### Finding the biaxial strain in the (001) plane at which RuWO4 (Cmmm) reaches a wanted in-plane stress

At which biaxial strain in the (001) plane does the in-plane stress of RuWO4 (Cmmm) reach -6.5 GPa, within 0.7 GPa? We answer this with PET-MAD-S 1.6 calculations in UPET 0.3.1. Runs can be performed at -2.4, -1.2, +1.2 and +2.4 %, but not at any intermediate setting.

At +2.4 %, the first result is 8.2 GPa. Given that more stretching needs more tensile stress, we step from a result that is too high to +1.2 %. There we find 3.8 GPa.

A linear estimate from the last two results points to about -1.6 %, so we run at -1.2 % and obtain -3.8 GPa. Drawing a straight line through the latest two points puts the target near -2.1 %. At -2.4 %, the closest setting, the result is -6.2 GPa. The result falls within the tolerance, and no further runs are needed.

Below is a summary of every run so far, listed in the order they were done.

| strain (%) | in-plane stress (GPa) |
|---|---|
| 2.4 | 8.2 |
| 1.2 | 3.8 |
| -1.2 | -3.8 |
| -2.4 | -6.2 |